The aim is to find the strain along [001] under uniaxial stress at which the mean nearest-neighbour distance of TiRh (P4/mmm) reaches 2.664 Å, within 0.001 Å. Calculations with PBEsol in SIESTA 5.4.2 are used to answer this. At settings other than -3, -1.5, 0, +1.5 and +3 %, no runs could be done.

The first run, at 0 %, gives 2.673 Å. Up to this point the value was too high. It is known that stretching a crystal usually moves its atoms apart, so the search moved to -3 % and obtained 2.664 Å. This meets the target within the tolerance, which ended the search.